### Search among crystals of space group R3m for a target effective electron mass

Among 12 crystals of space group R3m, the one with an effective electron mass of 0.40 mₑ, within 0.01 mₑ, is sought. The effective electron mass is calculated with r2SCAN in VASP for one candidate at a time. For each candidate, the minimum direct gap obtained in earlier calculations is shown below.

```
candidate	minimum direct gap (eV)
Al4B3As6N	0.30
AlBAsN	1.05
HfSiSn2O8	3.55
Al3Ga2P5	2.41
Be4CdSe2S3	2.54
ZrHfPb2O6	3.52
Al4GaSb2As3	0.43
Al5B2P7	1.49
Al4CdAs4Te	1.25
Mg2Zn5O7	1.47
GaBSbAs	1.08
Cd5SeS4	1.18
```

Candidates are selected using a trend found in earlier results for crystals of space group R3m: those with a larger minimum direct gap mostly have a larger effective electron mass. A first calculation is made for Be4CdSe2S3, yielding 0.50 mₑ. A smaller minimum direct gap is sought in the next candidate because the last result lies above the target. This leads to Mg2Zn5O7, with 1.47 eV, which gives 0.26 mₑ. A linear estimate from the last two results places the target near a minimum direct gap of 2.09 eV. The closest remaining candidate is Al3Ga2P5, at 2.41 eV, which yields 0.35 mₑ. The search was concluded without a match after three runs. Based on the results obtained and the rule used to guide the search, the sought crystal is expected to have a minimum direct gap between 2.41 eV and 2.54 eV, but none of the untried candidates falls within this range. The closest result was obtained for Al3Ga2P5, with 0.35 mₑ.